Target for Co (hcp): maximum atomic spin moment of 1.895 μB, tolerance 0.030 μB. The setting varied is share of Co replaced by Pd. Calculations use r2SCAN-L in VASP 6.6.1. The crystal structures used here had been relaxed with PBEsol. Only 0, 37.5, 50 and 75 % are open for calculation.

Run 1: 50 %, result 1.981 μB. The value is above target. To find the direction, a second run at 75 % gives 2.133 μB. Straight-line estimate: 36 %. Next run at 37.5 %, the nearest available, returns 1.915 μB. This is within tolerance of the target, so the search ends.

For reference, the full sequence of runs is collected in the following table.

```
share replaced (%),max. spin moment of an atom (μB)
50,1.981
75,2.133
37.5,1.915
```